**The share of Be replaced by Mg at which BeO (wurtzite) reaches a given lattice parameter a**

Task: find the share of Be replaced by Mg at which BeO (wurtzite) has a lattice parameter a of 3.02 Å, within 0.03 Å. The runs use PBE in VASP. The choice of setting is limited to 0, 25, 50, 75 and 100 %.

First run: 0 %. Result: 2.71 Å. The first run sat at an end of the range. Its value was too low. So only the settings on one side are left. We try 50 % next and get 3.03 Å. This is within the tolerance of the target value. We stop here after two runs.